At which thickness of a film with (0001) faces does the density of states near the Fermi level of Co (hcp) come to 1.187 states/eV per atom, within 0.020 states/eV per atom? The question is addressed by calculations with PBE, carried out in the unnamed code. Because the runs were restricted to 6, 10.1, 14.1 and 18.1 Å, intermediate settings are not considered here.

A first calculation is made at 14.1 Å and gives 0.894 states/eV per atom. This is below the target, and a single run does not show in which direction to move, so a second run is made at 18.1 Å. It gives 0.885 states/eV per atom. The last step went the wrong way, so the next run is made on the other side, at 10.1 Å. The result is 0.984 states/eV per atom. Since the last step did not go far enough, the setting is moved further in the same direction, to 6 Å, where the result is 1.195 states/eV per atom. The result is close enough to the target value of 1.187 states/eV per atom, so the search ends after four runs.